Which pressure gives WS2 (R3m) a density of 8.63 g/cm³, within 0.03 g/cm³? To find out, we ran GFN1-xTB calculations in tblite at several settings. The calculations are restricted to the following settings: 0, 1.5, 3 and 4.5 GPa.

The first run, at 3 GPa, gives 8.47 g/cm³.

With the value too low, the choice of the next setting follows from the fact that pressure raises the density. Accordingly, 4.5 GPa is tried next, and it yields 8.62 g/cm³. The search is therefore complete after two runs.